The task is to determine the share of Cd replaced by Zn that brings the volume per atom of CdO (zinc blende) to 14.434 Å³ ± 0.200 Å³, by calculations with WC in SIESTA. The accessible settings are limited to 0, 25, 50, 75 and 100 %.

Starting at 100 %, the calculation returns 11.828 Å³. A value too low at the extreme setting leaves settings on one side only. Of these, 50 % comes next. Its result is 13.841 Å³. A straight line through the last two runs reaches the target at about 35 %. The nearest available setting is 25 %, which gives 14.992 Å³. No available setting reaches the target of 14.434 Å³ within the tolerance. It lies between the results for the neighbouring settings 25 % and 50 %. The closer of these is 25 %, which gives 14.992 Å³. By linear interpolation, the target would be reached at about 37 %.